Among 9 crystals of space group P3m1, the aim is one with a density of states near the Fermi level of 0.169 states/eV per atom, give or take 0.010 states/eV per atom. The density of states near the Fermi level is calculated with LAK in VASP for one candidate after another. The structures themselves come from an earlier relaxation with r2SCAN+D3(BJ). Known values of mean atomic mass for all candidates are collected below.

| candidate | mean atomic mass (u) |
|---|---|
| ZrTaSnSe6 | 96 |
| TiMoTe2Se2 | 93 |
| Hg2GeSnO5 | 75 |
| Hg2SnPbO5 | 90 |
| TaMoTe2Se2 | 115 |
| NbMoTe2Se2 | 100 |
| ZrHfSnTe6 | 128 |
| ReSnSeS3 | 80 |
| ReMoTe2Se2 | 116 |

Among crystals of space group P3m1, a higher mean atomic mass has mostly gone together with a higher density of states near the Fermi level in earlier results, and that pattern guides the search.

The first candidate is ZrTaSnSe6, and its density of states near the Fermi level comes out as 0.292 states/eV per atom.

Above the target, then. Next in line is ReSnSeS3, chosen for its lower mean atomic mass of 80 u, and it gives 0.343 states/eV per atom.

The result for ReSnSeS3 moved away from the target, against the rule of thumb, so mean atomic mass is not all that counts. The search goes on. Since the value is above the target, Hg2GeSnO5 follows, its mean atomic mass of 75 u being lower. It returns 0.161 states/eV per atom.

This crystal fits, and the search ends here.